The question now is which of 8 crystals that contain silicon has an effective hole mass of 1.8 mₑ, to within 0.1 mₑ. I calculate the effective hole mass with PBE in VASP, one candidate at a time. For each candidate the band gap is already available from earlier calculations. I list them here.

| candidate | structure | band gap (eV) |
|---|---|---|
| HfSiO4 | I4_1md | 3.2 |
| Hf4TiSiGeSnO16 | Pmmm | 1.7 |
| Mg3ZnSi2Ge2N8 | P1 | 3.0 |
| ZrSiPb2O6 | Amm2 | 2.4 |
| Si4GePbN8 | Pm | 1.4 |
| BaTiSi3O9 | P-6c2 | 3.1 |
| TiNiSi | half-Heusler | 0.7 |
| Zr2SiSnO8 | I-4m2 | 3.4 |

Earlier results for crystals that contain silicon show that those with a larger band gap mostly have a larger effective hole mass. I use this to guide my choice.

My first choice is Si4GePbN8, with a result of 1.5 mₑ. Since the value lies below the target, I choose a crystal with a larger band gap. This is ZrSiPb2O6 (2.4 eV), which gives 0.5 mₑ. With ZrSiPb2O6 the value went the wrong way, contrary to the rule of thumb. Clearly the band gap does not decide everything, and the search continues. Since the value lies below the target, I choose a crystal with a larger band gap. This is HfSiO4 (3.2 eV), which gives 1.8 mₑ. That meets the target 1.8 mₑ within the tolerance, so the search ends with this crystal.